In this example we search for a value of the pressure. At that value, the lattice parameter c of Sr2ZrSnO6 (P4/mmm) should be 8.0966 Å, give or take 0.0070 Å. We use PBE in VASP for every run. Keep in mind that only a few settings are available. They are 0, 3, 6 and 9 GPa.

At 0 GPa, the first calculation yields 8.2425 Å. The current value is too high. Here the physics helps, since pressure usually shortens the lattice parameters. The next setting is therefore 6 GPa. It gives 8.1432 Å.

Let us use a straight line through the last two results. It suggests about 8.8 GPa. The closest setting we can run is 9 GPa. The result there is 8.0993 Å. This result is within the tolerance. No more runs are needed.